Which crystal should we pick? The candidates are 9 crystals that contain oxygen. The goal is a mean nearest-neighbour distance of 1.6646 Å, within 0.0300 Å. We compute the mean nearest-neighbour distance of each candidate separately, with PBEsol in GPAW. To guide the choice, we use the mean atomic mass. It is known for all candidates, as listed below.

| candidate | structure | mean atomic mass (u) |
|---|---|---|
| NbVO5 | P2/m | 32 |
| ZnAu2O4 | I4_1/a | 75 |
| BaSnSeO2 | P4/mmm | 73 |
| SrCaO2 | P-6m2 | 40 |
| CaTi2ZnO6 | P4/mmm | 30 |
| KFeO2 | Fd-3m | 32 |
| ZnPbSb4O12 | P-31m | 53 |
| V2O5 | P-1 | 26 |
| Sn6O | P-31m | 104 |

For crystals that contain oxygen, past results show a trend. When the mean atomic mass is higher, the mean nearest-neighbour distance is mostly larger as well. We let this guide the search.

The first candidate is KFeO2. Its mean nearest-neighbour distance comes out at 2.2061 Å. Too high, so the next pick has a lower mean atomic mass. That is V2O5, at 26 u, and it comes out at 1.6683 Å. That is our crystal. In total we made two runs.